The aim is to find the biaxial strain in the (001) plane at which the band gap of NaLaZr2O6 (I-42m) comes to 3.70 eV, within 0.01 eV, using PBE calculations in VASP. The accessible settings are limited to -2, -1, 0, +1 and +2 %, and no intermediate values can be run.

The search starts at 0 %, which gives 3.67 eV. A second run at +1 % is needed, as the value is too low and one point does not show the direction. It gives 3.63 eV. A straight line through the last two runs reaches the target at about -0.8 %. The nearest available setting is -1 %, which gives 3.72 eV. None of the available settings gives a result within the tolerance. The target of 3.70 eV falls between the results of the neighbouring settings -1 % and 0 %. -1 % is the closer of the two, with 3.72 eV, and a straight line between both results meets the target at about -0.6 %.

The table below gives every run from this study in the order it was carried out.

| strain (%) | band gap (eV) |
|---|---|
| 0 | 3.67 |
| 1 | 3.63 |
| -1 | 3.72 |